The number of layers is sought at which the band gap of BN (R3m) comes to 4.43 eV (tolerance 0.04 eV). Method: rSCAN in GPAW. The geometries come from an earlier relaxation with rev-vdW-DF2. Only the settings 1, 2, 3 and 5 layers are available for runs.

A first run at 1 layer yields 5.24 eV. With the extreme setting the value is too high, which leaves settings on one side only. 2 layers comes next and gives 5.01 eV.

Still short of the target, so the next run goes further, to 5 layers, and gives 4.44 eV. This lies within the tolerance. Done after three runs.